Runs with rev-vdW-DF2 in VASP 6.6.1 determine at which pressure the mean nearest-neighbour distance of ReMo3Te4S4 (Pm) equals 2.5272 Å, within 0.0004 Å. We can run calculations only at 0, 0.5, 1 and 2 GPa.

The first run, at 0 GPa, gives 2.5312 Å. Because pressure usually brings the atoms closer together, a result that is too high points to 0.5 GPa as the next setting. That run gives 2.5290 Å. From a linear estimate on the last two points, the target lies at about 0.91 GPa. The run at the nearest setting, 1 GPa, gives 2.5269 Å. This lies within the tolerance of the target, so the search ends here.